Calculations with MACE-MPA-0 in MACE 0.3.16 were used to find the share of As replaced by P at which the formation energy of GaAlAs2 (Pmc2_1) is -0.520 eV/atom, within 0.005 eV/atom. There are no runs outside 0, 25, 50, 75 and 100 %, so intermediate settings cannot be checked.

A first run at 50 % yields -0.468 eV/atom.

Too high. With a single point the direction is unknown, so a second run at 100 %: -0.523 eV/atom. This meets the target within the tolerance. Total: two runs.